The question was which of 15 crystals that contain phosphorus had a band gap of 1.911 eV, within 0.080 eV. We calculated the band gap one candidate at a time, with PBE in GPAW 26.7.0.

The table below gave the mean nearest-neighbour distance for every candidate, taken from earlier calculations.

```
candidate	structure	mean nearest-neighbour distance (Å)
Nb4Ir3P8	P-4m2	2.4838
B2PN	Cm	1.6932
Zn3InAs2P	P-6m2	2.5093
K2PbPCl	Cmmm	2.9091
AlGa3P2N2	Cmm2	2.1034
AlPO4	P3_121	1.5851
In6SbAs4P	R3	2.6517
Si2P2O	Cmc2_1	1.9043
ZnNiPCl	I-4m2	2.3575
K4HgP2	R-3m	2.9300
LaB5P	P4mm	1.8840
AlGa2As2P	P1	2.4382
RuP2	Pnnm	2.2881
TiP2S6	Fdd2	2.0850
LiZnP	half-Heusler	2.4917
```

Earlier work on crystals that contain phosphorus had shown that a larger mean nearest-neighbour distance mostly meant a smaller band gap, so we chose accordingly.

Our first calculation was for Si2P2O and gave a band gap of 1.482 eV. That was too low, so the next crystal had a smaller mean nearest-neighbour distance. It was LaB5P, with 1.8840 Å, and it gave 0.000 eV. For LaB5P the value went the wrong way, which showed that mean nearest-neighbour distance did not tell the whole story. The search continued. Since the result was below the target, we moved to a smaller mean nearest-neighbour distance and took AlPO4 (1.5851 Å), which gave 5.538 eV. Joining the last two results with a straight line, we put the target at a mean nearest-neighbour distance of roughly 1.7809 Å. We took B2PN, the closest one left at 1.6932 Å, and got 1.943 eV. That matched the target of 1.911 eV, and the search ended after four runs.